# Screening point defects in crystals that contain silicon by maximum gap near the Fermi level

The task is to find, among 8 point defects in crystals that contain silicon, a crystal whose maximum gap near the Fermi level is 2.4 eV within 0.1 eV. Each candidate is calculated in turn with PBE, using GPAW.

Earlier calculations give the distance to the site's neighbours of each candidate:

| candidate | crystal structure | defect | mean distance to neighbours (Å) |
|---|---|---|---|
| Si4Ge | Cm | 16.7% Ga | 2.428 |
| SiGeO4 | I-4 | Al-doped, cell of 30 atoms | 1.764 |
| TiSiO4 | I-4 | Ag-doped, cell of 24 atoms | 1.975 |
| Li2MoSiTe6 | Cm | Se-doped, cell of 30 atoms | 2.548 |
| SiC | P6_3mc | In-doped, cell of 32 atoms | 2.132 |
| SiSnC2 | P3m1 | Sb-doped, cell of 32 atoms | 2.101 |
| SiC7 | P-42m | B-doped, −1% biaxial strain in the (001) plane, cell of 32 atoms | 1.604 |
| Si3Ge3N8 | Pm | Al-doped, cell of 28 atoms | 1.841 |

For point defects in crystals that contain silicon, earlier results link distance to the site's neighbours and maximum gap near the Fermi level: where the distance to the site's neighbours is larger, the maximum gap near the Fermi level is mostly smaller. This trend guides the choice.

We start with Al-doped SiGeO4 and obtain 4.2 eV.

The value exceeds the target. A crystal with a larger distance to the site's neighbours is next, In-doped SiC with 2.132 Å, and it gives 1.7 eV.

From a straight line through the two latest results, the target lies at a distance to the site's neighbours of roughly 2.029 Å. We take Ag-doped TiSiO4, with 1.975 Å, and obtain 2.4 eV.

Its value matches the target of 2.4 eV within the tolerance, so this is the crystal we were looking for.